### Matching a wanted minimum direct gap within a set of crystals of four elements

Which of 17 crystals of four elements has a minimum direct gap of 0.779 eV, within 0.090 eV? The minimum direct gap is calculated for one candidate at a time with PBE+D3(BJ) in VASP. For each candidate, the formation energy has already been calculated. These values are as follows.

| candidate | structure | formation energy (eV/atom) |
|---|---|---|
| SiSnSe2S2 | P2/m | -0.4400 |
| Bi2Sb2Se3S3 | R3m | -0.3472 |
| Ba2SnPbH8 | P4mm | -0.1618 |
| AlGaSbAs | R3m | -0.2060 |
| AlGaIn2O6 | R3 | -2.0351 |
| NaP2HO6 | R32 | -1.3304 |
| ZrSb2H2O6 | P-3m1 | -1.3814 |
| WMoSe2S2 | P-3m1 | -0.7873 |
| LiBiH4O4 | P2/m | -1.2061 |
| Al8Te2Se3S3 | P3m1 | -0.6119 |
| Hf2BrN2Cl | R3m | -1.9314 |
| HfTiAs2Br2 | Pm | -0.8783 |
| LiNbSe2O7 | Cmcm | -1.6082 |
| Zr2PtSnS8 | C2/m | -0.9904 |
| Ga2In2Se3S | Cm | -0.5320 |
| CaScH2N | P-6m2 | -0.5066 |
| Bi3SbTe3S3 | Pm | -0.3198 |

For crystals of four elements, previous results indicate that the minimum direct gap is mostly smaller where the formation energy is higher. The choice of candidates is guided accordingly. For the first candidate, Zr2PtSnS8, the minimum direct gap comes out as 0.922 eV. The value lies above the target. Moving to a higher formation energy, the next choice is HfTiAs2Br2 (formation energy: -0.8783 eV/atom), with the result 0.988 eV. HfTiAs2Br2 does not follow the expected trend: its result lies further from the target. This shows that formation energy is not all that counts. The search continues. Being too high, the last result points to a higher formation energy. WMoSe2S2, with -0.7873 eV/atom, is calculated next and gives 1.381 eV. For WMoSe2S2, the result departs from the target despite the trend, which indicates that factors other than formation energy play a part. The search goes on. Being too high, the last result points to a higher formation energy. SiSnSe2S2, with -0.4400 eV/atom, is calculated next and gives 0.782 eV. With this result inside the tolerance, the crystal is identified and the search stops.